This section seeks the strain along [0001] under uniaxial stress that brings the mean nearest-neighbour distance of MgZnO2 (P-6m2) to 1.995 Å within 0.001 Å, using a series of PBEsol calculations in Quantum ESPRESSO. The set of settings at which calculations were possible is limited to -0.8, 0, +0.8 and +1.6 %.

The search begins at 0 %, where the value obtained is 2.004 Å.

This value is too high. Since a single run does not indicate in which direction to proceed, a second calculation is made at +1.6 %, which yields 1.995 Å. This value meets the target of 1.995 Å within the tolerance, so no further runs are required.